### Finding the pressure at which Cu (fcc) reaches a target density

We want a density of 9.37 g/cm³ for Cu (fcc), within 0.02 g/cm³. The setting to change is the pressure. All runs are PBEsol calculations in VASP. The available settings are 0, 1.5, 3, 4.5 and 6 GPa. Runs at any other setting are not possible.

Our first calculation is at 3 GPa. It yields 9.45 g/cm³. With the value too high, and knowing that pressure raises the density, we choose 0 GPa. This run gives 9.29 g/cm³. Fit a straight line to the last two points. It predicts the target at about 1.5 GPa. So we try 1.5 GPa, which gives 9.37 g/cm³. This meets the target. The search is over after three runs.